Here the task is to tune the share of Al replaced by Ga until the formation energy of Zn2Al3InO8 (Cm) is -1.8278 eV/atom, within 0.0300 eV/atom. The runs are done with PBE in CP2K. In this exercise, calculations are limited to 0, 33.3, 66.7 and 100 %.

The first run, at 0 %, gives -2.2432 eV/atom. With 66.7 %, the next run gives -1.8317 eV/atom. This is the only direction left, because the first run used the last setting at one end of the range and its value was too low. That is close enough to the target of -1.8278 eV/atom, and we stop after two runs.